One at a time, 15 crystals of space group P4/mmm are examined with MACE-MPA-0 in MACE to find a crystal whose shear modulus comes to 71.6 GPa, within 5.0 GPa. Previous calculations have established the mean nearest-neighbour distance of all the candidates, which are summarised in the table below.

```
candidate   mean nearest-neighbour distance (Å)
Ta2Al5Ru                                 2.6891
NbCu6Mo                                  2.5777
LaLuAl2O6                                2.0104
Mg2Cd2SO3                                2.2583
Zr2BC                                    2.4046
TiCdSeO2                                 2.2374
HfTaPb2O6                                2.2208
BaYAg2O5                                 2.2387
NiRu2Si2Ge                               2.5064
Cs2NaLaCl6                               3.0058
MgSnTeS                                  2.9135
Y2BiSb                                   3.1410
AlCo6Cu                                  2.4971
ZnNiRu2                                  2.6075
LaPbBi2                                  3.4979
```

In crystals of space group P4/mmm, as earlier calculations show, a larger mean nearest-neighbour distance mostly coincides with a lower shear modulus. The search takes this tendency as its guide.

1. Calculated first, ZnNiRu2 has a shear modulus of 54.0 GPa.
2. The last result lies below the target, which points to a crystal with a smaller mean nearest-neighbour distance. Zr2BC, at 2.4046 Å, produces 128.3 GPa.
3. The target should lie near a mean nearest-neighbour distance of 2.5594 Å, by a straight line through the last two results. NbCu6Mo has 2.5777 Å, the nearest value left. The calculation gives 41.0 GPa.
4. A linear estimate from the last two results gives a mean nearest-neighbour distance of about 2.5170 Å. NiRu2Si2Ge is nearest among those left. Its mean nearest-neighbour distance is 2.5064 Å, and it gives 61.9 GPa.
5. The result falls short of the target, and the search turns to a smaller mean nearest-neighbour distance. The choice is AlCo6Cu, at 2.4971 Å, which yields 69.3 GPa.

This is the crystal the search was meant to find, and it took five runs to reach it.